Calculations with PBE+D3(BJ) in GPAW 26.7.0 are used to find, among 15 crystals of two elements, a crystal whose band gap equals 2.15 eV to within 0.20 eV. Only one candidate is calculated at a time. The structures used here were obtained from a previous relaxation with r2SCAN. For all candidates, the mean atomic mass is available beforehand. The values are listed below.

```
candidate,mean atomic mass (u)
HgTe (rock salt),164
CaPb2 (P6_3/mmc),151
BeSe (zinc blende),44
CaIn2 (P6_3/mmc),90
Bi2O3 (P2_1/c),93
ZnSe (wurtzite),72
MgSe (wurtzite),52
ZnSe (rock salt),72
CdAs2 (I4_122),87
KCl (rock salt),37
CdBi2 (I4_122),177
CdTe (zinc blende),120
ZnS (P3m1),49
ZnTe (zinc blende),96
HgTe (P3_121),164
```

Earlier results for crystals of two elements show that those with a higher mean atomic mass mostly have a smaller band gap. This was used to guide the choice of candidates.

1. A first calculation is performed for CaIn2 and yields a band gap of 0.00 eV.
2. As the value falls short of the target, a candidate with a lower mean atomic mass is chosen, namely BeSe (44 u), which yields 3.93 eV.
3. As the value exceeds the target, a candidate with a higher mean atomic mass is chosen, namely ZnSe (wurtzite) (72 u), which yields 1.36 eV.
4. Since the value is too low, the search moves to a lower mean atomic mass. For ZnS, with 49 u, 2.17 eV is obtained.

As this value lies within the tolerance of the target, the search among the crystals was concluded with this candidate.